The aim is to find the biaxial strain in the (110) plane at which the density of WSi2 (I4/mmm) reaches 10.098 g/cm³, within 0.050 g/cm³. This is determined with mBEEF calculations in VASP 6.6.1. Runs are available at -3, -1.5, 0, +1.5 and +3 % and at no intermediate or further settings.

The run at -1.5 % is the first and gives 10.360 g/cm³.

So far the result is too high. From physics, stretching a crystal usually lowers its density. Accordingly, 0 % was run next, and it gave 10.105 g/cm³. Since this is close enough to 10.098 g/cm³, the search is complete.